Among 11 crystals of space group Pm that contain oxygen, we look for one whose Debye temperature equals 613.02 K within 10.00 K. MACE calculates the Debye temperature at the MACE-MPA-0 level for one candidate at a time. Earlier calculations supply the mean nearest-neighbour distance for every candidate. The table collects these values.

| candidate | mean nearest-neighbour distance (Å) |
|---|---|
| K2Y2SO3 | 2.484 |
| ZnCdSn2O4 | 2.112 |
| CrInH2O4 | 1.416 |
| Sc2AlGaCd2O8 | 2.009 |
| LuYSc2O6 | 2.101 |
| HfTiV2O8 | 1.843 |
| MgZn2HgO4 | 2.032 |
| TiSi2GeO8 | 1.835 |
| TaNb2SbO10 | 1.918 |
| MnZn2CdO4 | 2.033 |
| MgZnCd2SO3 | 2.112 |

Earlier results show a trend within crystals of space group Pm that contain oxygen. A larger mean nearest-neighbour distance mostly comes with a lower Debye temperature, which points to the next candidate. The first candidate is HfTiV2O8, with a Debye temperature of 324.52 K. Too low. The next choice is CrInH2O4, with a smaller mean nearest-neighbour distance of 1.416 Å, and it returns 608.90 K. That result matches the target within the tolerance, and this crystal is the one the search looks for.